Goal for MgCd3Se2S2 (Cm): find the biaxial strain in the (001) plane that gives a density of 4.52 g/cm³, to within 0.01 g/cm³. Runs are done in SIESTA at the PW91 level. Runs can be done only at -3, -2, -1 and 0 %.

The first setting tried is 0 %, which gives 4.45 g/cm³. So far the value is too low. Known from physics: stretching a crystal usually lowers its density. Next run uses −1 % and gives 4.48 g/cm³. The last two runs, joined by a straight line, put the target near −2.3 %. Next is −2 %, the nearest available, with 4.52 g/cm³. This meets the target of 4.52 g/cm³. Search ends.